We want a crystal with a formation energy of −0.5561 eV/atom, to within 0.0300 eV/atom, from a list of 14 crystals that contain gold. The calculations, with PBEsol in the unnamed plane-wave code, go one candidate at a time.

Each candidate comes with a known mean atomic mass, as listed here.

| candidate | mean atomic mass (u) |
|---|---|
| LiAuGe (P6_3/mmc) | 92.2 |
| AuBS2 (I-42d) | 68.0 |
| In7Au4Sb (P-43m) | 142.8 |
| NiAuF6 (P3) | 46.2 |
| Au5Pt3 (R-3m) | 196.3 |
| AgAu2Sn (P4/mmm) | 155.1 |
| Fe2Co3Au3 (P4mm) | 109.9 |
| In2CuAu (P-3m1) | 122.5 |
| AuPd (WC type) | 151.7 |
| In2Au2SnSb (P-4m2) | 144.0 |
| V4InAuSe8 (F-43m) | 82.0 |
| InCuAuSb (P3m1) | 124.3 |
| Ca4InAuN2 (Amm2) | 62.5 |
| Ca2AgAuSb4 (P-4m2) | 109.0 |

Earlier results for crystals that contain gold show that those with a higher mean atomic mass mostly have a higher formation energy as well. This trend guides the choice among the candidates. First in line is AgAu2Sn, with a result of −0.0958 eV/atom. The result is above the target. Turning to a crystal with a lower mean atomic mass, we pick Ca2AgAuSb4 (109.0 u) and get −0.5368 eV/atom. This is close enough to the target of −0.5561 eV/atom, so this crystal is the one the search was looking for, found after two runs.